One candidate at a time, the band gap is calculated with HSE06 in VASP 6.6.1 until one of 9 crystals that contain germanium gives 0.7 eV within 0.1 eV. Listed below, the mean atomic mass of every candidate, known beforehand.

| candidate | structure | mean atomic mass (u) |
|---|---|---|
| Ga2GeSe | I-42d | 73 |
| SiGeSn2O8 | I-4m2 | 39 |
| GePb3Te4 | R3m | 151 |
| Ru2SiGe | P2_1 | 76 |
| ZnBeGeSnP4 | I-4 | 49 |
| Si6Ge5C | P31m | 45 |
| Zr2SiGeO8 | I-4m2 | 34 |
| MgGeN2 | R-3m | 31 |
| Ga4SiGeSe2 | I-4 | 67 |

Among crystals that contain germanium, those with a higher mean atomic mass have mostly had a smaller band gap in earlier results. The choice follows this trend.

Starting with MgGeN2, the band gap comes out as 1.3 eV. Since the value is above the target, Si6Ge5C follows, with its higher mean atomic mass of 45 u. It gives 0.7 eV. The target was 0.7 eV, and this crystal meets it. Search stopped after two runs.